We are looking among 12 crystals that contain tellurium for one with a transverse speed of sound of 1.685 km/s, give or take 0.050 km/s. Candidates are calculated one by one with PET-OMat-S in UPET. Earlier calculations give the following volume per atom for each candidate.

| candidate | structure | volume per atom (Å³) |
|---|---|---|
| Zn4TeSe2S | P3m1 | 24.20 |
| ZrHfAlAsTe2 | P-4m2 | 21.87 |
| Hg2TeSe | P-4m2 | 33.86 |
| Mg2Cd3TeSe4 | Cm | 29.96 |
| NbVTe5 | Amm2 | 35.00 |
| In2Te5 | I4/m | 36.89 |
| MgZn3Cd4Te5Se3 | Pm | 30.92 |
| CrPtTe2 | P-3m1 | 21.90 |
| Ru4Te5Se3 | R3 | 20.79 |
| Zn5Cd2Te6S | R3m | 30.02 |
| Al2GaIn5Te8 | C2 | 32.55 |
| Li2Ga2TeSe3 | Fmm2 | 25.26 |

Within crystals that contain tellurium, the transverse speed of sound is mostly lower when the volume per atom is larger, based on earlier results. We lean on that here. For the first candidate, Li2Ga2TeSe3, the transverse speed of sound is 2.014 km/s. Too high. Next is Mg2Cd3TeSe4, whose volume per atom is larger at 29.96 Å³, and it gives 1.813 km/s. A linear estimate from the last two points lands at about 32.95 Å³ for volume per atom. The closest remaining candidate is Al2GaIn5Te8 (32.55 Å³), which gives 1.476 km/s. The straight line through the two most recent results hits the target at about 30.94 Å³ in volume per atom. Nearest remaining is MgZn3Cd4Te5Se3, at 30.92 Å³, giving 1.804 km/s. Summary of where the search ended: after four runs, the results and the guiding rule point to a volume per atom between 30.92 Å³ and 32.55 Å³. None of the candidates we have not yet tried sits in that window. For reference, the nearest value we found was 1.804 km/s, for MgZn3Cd4Te5Se3.